## Screening sheets that contain molybdenum for a given electron affinity

Using VASP with rev-vdW-DF2, we calculate the electron affinity of 12 sheets that contain molybdenum one at a time until one comes within 0.08 eV of 4.16 eV.

For reference, the following table lists the mean nearest-neighbour distance of each candidate, taken from earlier calculations.

\begin{tabular}{lrr}
\hline
candidate & form & mean nearest-neighbour distance (Å) \\
\hline
WMoTe2S2 & 2 layers & 2.51 \\
MoS2 & 5 layers & 2.41 \\
WMoTe2Se2 & 2 layers & 2.60 \\
Hg2MoO4 & 2 layers & 1.92 \\
MoSnO5 & 2 layers & 1.88 \\
MoBr2O2 & 2 layers & 2.04 \\
WMoBr4O4 & single layer & 2.06 \\
MoTe2 & 2 layers & 2.73 \\
CdMoTeO6 & 2 layers & 1.88 \\
WMoSe4 & 2 layers & 2.54 \\
MoSe2 & turned 180°, Se over a hollow & 2.54 \\
WMoS4 & 2 layers & 2.41 \\
\hline
\end{tabular}

Earlier work on sheets that contain molybdenum suggests a helpful rule for them: where the mean nearest-neighbour distance is larger, the electron affinity is mostly smaller. This guides the choice. Our first calculation, for MoTe2, yields 4.07 eV. That is too low, so we turn to a crystal with a smaller mean nearest-neighbour distance: WMoTe2Se2, whose mean nearest-neighbour distance is 2.60 Å. It gives 4.07 eV. The value falls short, so we move to WMoSe4, with a smaller mean nearest-neighbour distance of 2.54 Å, and obtain 4.08 eV. That settles it: this is the crystal the search set out to find.